### Selecting sheets that contain niobium by their work function

The aim was to find which of 8 sheets that contain niobium has a work function of 5.1 eV, within 0.1 eV. Candidates were calculated one after another using PBE in VASP.

For each candidate, the mean nearest-neighbour distance has been calculated previously. The values are collected below.

| candidate | mean nearest-neighbour distance (Å) |
|---|---|
| Nb2MoSnS8 | 2.461 |
| ZrHfNbSe6 | 2.647 |
| NbSn3S8 | 2.540 |
| TaNbPdSe6 | 2.547 |
| HfNbMoS6 | 2.465 |
| TiNbS4 | 2.464 |
| NbWMoS6 | 2.424 |
| Nb2PtSnS8 | 2.465 |

For sheets that contain niobium, earlier results indicate that the work function is mostly smaller where the mean nearest-neighbour distance is larger. The choice of candidates follows this trend. The first calculation, for NbWMoS6, gave 5.8 eV. With the result above the target, we turned to TaNbPdSe6, whose mean nearest-neighbour distance of 2.547 Å is larger. It yielded 5.1 eV. It is therefore the crystal that was looked for. The search required two runs.